## Finding the biaxial strain in the (0001) plane that gives W2TeSe3 (P3m1) a target density

At which biaxial strain in the (0001) plane does the density of W2TeSe3 (P3m1) come to 9.54 g/cm³, within 0.02 g/cm³? To answer this, PBE+D3(BJ) calculations are run in VASP 6.6.1 at several settings. Only the settings -1, 0, +1 and +2 % can be computed.

A first run is made at -1 %. It gives 9.86 g/cm³. Because stretching a crystal usually lowers its density, and the value so far is too high, the workflow moves to 0 %. This run gives 9.70 g/cm³. A linear estimate from the last two results places the target near +1.0 %. The next run is therefore at +1 %, the closest setting available, and it gives 9.55 g/cm³. This result is within the tolerance, so the search ends here.